### Finding the number of layers that gives GeSnS2 (Pmc2_1) its wanted band gap

Which number of layers gives GeSnS2 (Pmc2_1) a band gap of 1.5 eV, within 0.1 eV, is the question here, and calculations with rev-vdW-DF2 in VASP 6.6.1 settle it. Runs are available at 1, 2, 3 and 4 layers and at no other settings.

At 4 layers, the first calculation yields 0.4 eV. Because the opening run already sits at the end of the range and falls short of the target, the search can only continue in one direction. The next run uses 2 layers and yields 1.1 eV. The last step goes the right way but not far enough, so the next run moves further, to 1 layer, and gives 1.5 eV. This meets the target of 1.5 eV within the tolerance, so no further runs are needed.